NbN (WC type): adjusting share of Nb replaced by Mo to reach a chosen lattice parameter a

Task for NbN (WC type): tune the share of Nb replaced by Mo until the lattice parameter a hits 2.931 Å, within 0.001 Å. All runs use PET-OMAD-S in UPET. The setup allows runs at 0, 5.56, 12.5 and 25 % and at no other settings.

We start at 0 % and get 2.936 Å. Since the first run already uses an extreme setting and its value is too high, the search can only move one way. 12.5 % is next and gives 2.925 Å. The linear estimate from the last two runs points to 5.7 %. We run at 5.56 %, the closest setting we have, and get 2.931 Å. This meets the target of 2.931 Å, so no further runs are needed.